The target for Nb2BiSbS4 (P-3m1) is a strain normal to the plane of 0.314 %, within 0.030 %. The setting to find is the biaxial strain in the (0001) plane, and PBE calculations in VASP 6.6.1 are used for it. Calculations can be done at -1, -0.5, +0.5 and +1 % and at no other setting.

At −0.5 %, the result is 0.162 %.

We are too low at the moment. Since a crystal that is stretched in a plane usually gets thinner across it, −1 % is the sensible next step. It comes out at 0.324 %.

This meets the target, and we stop.